### Finding the biaxial strain in the (100) plane that gives VWGe4 (C2/m) a wanted mean nearest-neighbour distance

Using PET-MAD-S 1.6 in UPET 0.3.1, the mean nearest-neighbour distance of VWGe4 (C2/m) is calculated at several values of the biaxial strain in the (100) plane until it comes to 2.6383 Å, within 0.0020 Å. The calculations are limited to -2.4, -1.6, -0.8 and 0 %, and no other settings are possible.

Run 1 is at 0 %. It gives 2.6556 Å. So far the result is too high. From physics we know that stretching a crystal usually moves its atoms apart. Following that, the next run is at -1.6 %, which gives 2.6375 Å. The result falls within the tolerance. No further runs are needed.